Tuning the band gap of MgZnGa4O8 (F-43m) by biaxial strain in the (110) plane

This search looks for the biaxial strain in the (110) plane at which MgZnGa4O8 (F-43m) has a band gap of 2.71 eV, within 0.01 eV. Each run uses PBE in VASP 6.6.1. Runs are available only at -2.4, -1.2, 0, +1.2 and +2.4 %.

At 0 %, the first run gives 2.63 eV. This is too low. One run does not show which way to go, so a second run is made at +1.2 %. It gives 2.45 eV. The value moved away from the target. So the next run is at -2.4 %, in the other direction. It gives 2.71 eV. The search finished after three runs. The last result is within the tolerance.